**Screening crystals of space group P-4m2 by elastic constant C13**

Which of 11 crystals of space group P-4m2 had an elastic constant C13 of 155.14 GPa, within 4.00 GPa? We calculated one candidate after another with PET-MAD-S 1.6 in UPET. Each candidate's volume per atom, taken from earlier calculations, is given in the table.

| candidate | volume per atom (Å³) |
|---|---|
| LuSbN2F2 | 12.72 |
| Hf2CuAuSi4 | 15.87 |
| YAlN2 | 13.99 |
| CdPbAs2 | 29.91 |
| CsZrCuN2 | 19.90 |
| Al2AsP | 21.70 |
| CdPbSe2 | 34.08 |
| ZrTiPd2Sn2 | 20.53 |
| ZrSiC2 | 13.19 |
| ZnPbP2 | 24.03 |
| TiVC2 | 12.28 |

In earlier results for crystals of space group P-4m2, the elastic constant C13 was mostly lower when the volume per atom was larger. The candidates were chosen with this in mind.

The first candidate was ZrTiPd2Sn2, with an elastic constant C13 of 88.10 GPa.

To bring the value up, we picked TiVC2, with a smaller volume per atom of 12.28 Å³, and obtained 157.55 GPa.

This was the crystal being looked for, and the search ended there.